For K2TaNbO6 (Amm2), the biaxial strain in the (001) plane is varied until the minimum direct gap is 2.03 eV within 0.01 eV. Each run is a PBE calculation in GPAW. These calculations use structures previously relaxed with PBEsol. We can run at -1.5, -0.75, 0, +0.75 and +1.5 %, nothing in between.

Starting at 0 %: 1.95 eV. Too low, with no direction known from one run. Second run at +1.5 %: 1.83 eV. By a straight line through the last two points, the target lies at about −1.00 %. The run at −0.75 %, the closest setting available, gives 2.03 eV. This is within the tolerance, so the search ends.